Search over shear strain between [1-100] and [11-20] for a target band gap of Ga5InP6 (P3m1)

For Ga5InP6 (P3m1), the shear strain between [1-100] and [11-20] is sought at which the band gap equals 0.597 eV to within 0.010 eV. The runs were made in CP2K 2026.2 with LDA. Before the values were calculated, the structures were relaxed with r2SCAN. For this question, results can be obtained at 0, +1.8, +3.6 and +5.4 % only.

A first run was made at 0 %, giving 0.743 eV. Since the first run, at an extreme setting, gave a value that was too high, the settings on one side only are left. The next run is made with +3.6 %, giving 0.592 eV. The value is accepted, since it falls within the tolerance of the target. The search ends after two runs.